Calculations with r2SCAN in VASP were performed for one candidate at a time, to identify which of 11 crystals that contain scandium has an effective hole mass of 0.68 mₑ within 0.04 mₑ. Values of the band gap from earlier calculations are collected below for all candidates.

```
candidate    structure  band gap (eV)
Sc3AlGa2N6          Cm           2.62
ScCuSe2           R-3m           1.20
Cs2LiScCl6        R-3m           4.29
YSc4InN6          P2/m           0.92
ScAlO3            Imma           4.00
Lu2ScInN4        I-4m2           1.06
Y2Sc5AlN8         C222           0.58
Sc5Al3N8          P3m1           1.77
ScAl2GaSe6          R3           1.13
ScAlGaInAs4         Pm           0.98
ScAlIn2N4        I-4m2           1.31
```

Among crystals that contain scandium, a larger band gap has mostly gone with a larger effective hole mass in earlier results, and the selection was made accordingly.

The search starts with ScAlO3, which gives 1.31 mₑ. Too high. Moving to a smaller band gap, the next candidate is Sc3AlGa2N6 (2.62 eV), which yields 0.65 mₑ. Sc3AlGa2N6 meets the target with 0.65 mₑ, after two runs.